We want the density of GeC (P3m1) at 5.970 g/cm³, within 0.030 g/cm³, and need the pressure that gets us there. Method: r2SCAN, program: GPAW 26.7.0. The available settings are limited to 0, 5, 10 and 20 GPa, and the answer must be sought among these.

The first run, at 0 GPa, gives 5.881 g/cm³. The value so far is too low. Since pressure raises the density, the next run uses 10 GPa, which gives 6.160 g/cm³. Going by a linear estimate, about 3.2 GPa. The nearest setting is 5 GPa, giving 6.025 g/cm³. Between 0 GPa and 5 GPa, which sit next to each other among the available settings, the result passes through 5.970 g/cm³, but neither run lands within the tolerance. We keep 5 GPa as the closest, at 6.025 g/cm³. Drawing a straight line between the two gives about 3.1 GPa for the target.